Calculations with PBE in VASP 6.6.1 were run for Hf2N (rutile) to find the strain along [001] under uniaxial stress giving a density of 13.05 g/cm³, within 0.01 g/cm³. Runs could be carried out only at 0, +1, +2 and +3 %.

The search began with a run at 0 % and a result of 13.26 g/cm³. The next setting followed from physics: stretching a crystal usually lowers its density. As the value was too high, we ran +1 %, which gave 13.19 g/cm³.

A straight line through the last two runs reached the target at about +3.0 %. The nearest available setting was +3 %, which gave 13.04 g/cm³. This was within the tolerance, and the search ended there.